### Search for the pressure that gives BAs (zinc blende) the wanted mean nearest-neighbour distance

At which pressure does the mean nearest-neighbour distance of BAs (zinc blende) reach 2.057 Å, within 0.004 Å? This was determined with PBEsol calculations in GPAW 26.7.0. Only the settings 0, 4, 8, 12 and 16 GPa were accessible in the calculations.

Starting at 0 GPa, the calculation yields 2.067 Å. The value obtained so far is too high. Since pressure usually brings the atoms closer together, the next run uses 8 GPa, which gives 2.033 Å. A linear estimate from the last two points puts the target near 2.4 GPa, so the next run is at 4 GPa, the closest available setting. It yields 2.049 Å. No available setting meets the target. Between the neighbouring settings 0 GPa and 4 GPa the results bracket 2.057 Å, but both lie outside the tolerance. Linear interpolation gives about 2.2 GPa for the target, and the closest result is that of 4 GPa, at 2.049 Å.